## Finding a crystal with a chosen density among crystals that contain iron

Calculations with CHGNet 0.3.0 in the chgnet package, one candidate at a time, are used to find which of 9 crystals that contain iron has a density of 8.85 g/cm³, within 0.30 g/cm³. The mean atomic mass is already known for every candidate, as listed below.

| candidate | structure | mean atomic mass (u) |
|---|---|---|
| Fe2AsO5 | I4_1/amd | 33 |
| TaFeSb | half-Heusler | 120 |
| Li2MnFeAs2O8 | Pmc2_1 | 29 |
| FeCo3 | P-6m2 | 58 |
| Fe2Si | P-3m1 | 47 |
| Fe2OF3 | Pmn2_1 | 31 |
| FeNi2Ir | Pmm2 | 91 |
| SrTiFe2O6 | P4/mmm | 34 |
| La2AlFeO6 | R-3 | 46 |

Among crystals that contain iron, a higher mean atomic mass mostly goes with a higher density, according to earlier results. This helps us choose the next candidate. The first candidate is Fe2Si, and its density comes out as 7.15 g/cm³. The result is below the target. The next candidate should have a higher mean atomic mass, so we take FeCo3 (58 u) and obtain 8.88 g/cm³. The result fits the target of 8.85 g/cm³, so this is the crystal we wanted. In all, the search took two runs.